Among 9 crystals of space group P-6m2 that contain germanium, one with a mean nearest-neighbour distance of 2.29 Å within 0.01 Å is the goal. We compute the mean nearest-neighbour distance candidate by candidate with LDA in VASP. The known mean atomic mass of the candidates is collected in the following table.

```
candidate    mean atomic mass (u)
TiCo6Si2Ge4                    58
HfCo6Si2Ge4                    68
SiGe                           50
ZnIn2GeO6                      46
SiGe3                          61
CaGeH4                         19
Ti4AlGeC2                      39
ZrCo6Si2Ge4                    61
ZrGeN2                         48
```

Earlier results for crystals of space group P-6m2 that contain germanium show that those with a higher mean atomic mass mostly have a larger mean nearest-neighbour distance, and this guides the choice of the next candidate. For the first candidate, SiGe3, the calculation gives 2.40 Å. The value lies above the target, and ZrGeN2, with a lower mean atomic mass of 48 u, comes next. The calculation yields 2.27 Å. From the last two results, a linear estimate places the target at a mean atomic mass of about 50 u. We choose SiGe, whose mean atomic mass of 50 u is nearest, and obtain 2.37 Å. After three runs, the search ends without a match. The results so far and the guiding rule place the wanted crystal at a mean atomic mass between 48 u and 50 u, yet none of the untried candidates falls in that range. The closest result belongs to ZrGeN2, at 2.27 Å.